Target density of states near the Fermi level of ZrTi3Si2Ge2 (Pm): determination of the pressure

The pressure is sought at which ZrTi3Si2Ge2 (Pm) has a density of states near the Fermi level of 0.408 states/eV per atom within 0.004 states/eV per atom. Each run is a PBE calculation in CP2K. Calculations are available only at 0, 4, 8, 12 and 16 GPa.

The first run, at 16 GPa, gives 0.352 states/eV per atom. Since the first run, at an extreme setting, came out too low, only the settings on one side remain. Setting 12 GPa follows and gives 0.367 states/eV per atom. By a straight line through the last two results, the target lies at about 1.1 GPa. Run at the nearest setting, 0 GPa: 0.436 states/eV per atom. A straight line through the last two runs reaches the target at about 4.9 GPa. The nearest available setting, 4 GPa, gives 0.408 states/eV per atom. This meets the target within the tolerance, and no further runs are needed.